Determination of the biaxial strain in the (110) plane at which Ca4P2O (I4/mmm) attains a prescribed maximum zone-centre phonon frequency without LO shift

For Ca4P2O (I4/mmm), the biaxial strain in the (110) plane is sought at which the maximum zone-centre phonon frequency without LO shift equals 476.1 cm⁻¹ within a tolerance of 0.9 cm⁻¹. The calculations are done with LDA in VASP 6.6.1. A run may be performed at each of the settings 0, +0.75, +1.5 and +2.25 %, but at no other setting.

The first run, at 0 %, gives 486.0 cm⁻¹. The first run, at the extreme setting, gave a value that was too high, which leaves only one direction open. The run at +1.5 % comes next and yields 478.2 cm⁻¹. Taking the last two runs and assuming a straight line, the target is expected near +1.90 %. The nearest possible setting is +2.25 %, and it gives 473.7 cm⁻¹. The search ends without a setting that reaches 476.1 cm⁻¹ within the tolerance. Between the neighbouring settings +1.5 % and +2.25 % the target is crossed, but neither result is close enough. Of the two, +1.5 % comes closest with 478.2 cm⁻¹. Interpolating linearly gives about +1.85 %.